The task is set for ScN (rock salt). At which share of Sc replaced by In does its linear thermal expansion coefficient at 300 K come to 9.09 ×10⁻⁶/K, within 0.20 ×10⁻⁶/K? Calculations with PBEsol in VASP are used to answer this. Available settings: 0, 25, 50, 75 and 100 %. No other settings can be run.

At 75 %, a first value of 10.58 ×10⁻⁶/K is obtained. This result is too high. To find the direction, a second run is needed. At 50 %, it gives 9.72 ×10⁻⁶/K. The target is placed at about 32 % by a straight line through the last two runs. The run at 25 %, the nearest setting, gives 8.63 ×10⁻⁶/K. No setting meets the tolerance. The target of 9.09 ×10⁻⁶/K lies between the results of 25 % and 50 %, which are neighbours among the available settings. Neither result is close enough. The nearest is obtained with 25 %, at 8.63 ×10⁻⁶/K. A straight line between the two results reaches the target at about 36 %.